Searching crystals of space group P2/m for a target density

We want to find, among 10 crystals of space group P2/m, one with a density of 5.07 g/cm³, give or take 0.20 g/cm³. Candidates are calculated one after another with MACE-MPA-0 in MACE. For every candidate, the mean atomic mass is known in advance and is listed below.

\begin{tabular}{lr}
\hline
candidate & mean atomic mass (u) \\
\hline
TiMo5 & 87.9 \\
IrRu3O8 & 52.0 \\
KLaZrTiO6 & 41.3 \\
Cu7AgO4 & 51.4 \\
Hf2TiTaN4 & 80.2 \\
Zn4Te2SeS & 78.5 \\
TaNb7C8 & 58.0 \\
Ge4Te2SeS & 82.1 \\
ZrTiGe2O8 & 34.4 \\
Si5Ge & 35.5 \\
\hline
\end{tabular}

Previous results for crystals of space group P2/m point to a trend: a higher mean atomic mass mostly comes with a higher density. The search follows this trend.

We start with Hf2TiTaN4, which gives 12.18 g/cm³.

The result is too high. Choosing a lower mean atomic mass, we take ZrTiGe2O8, whose mean atomic mass is 34.4 u, and get 5.26 g/cm³.

This is within tolerance. The answer is ZrTiGe2O8, with a value of 5.26 g/cm³, found after two runs.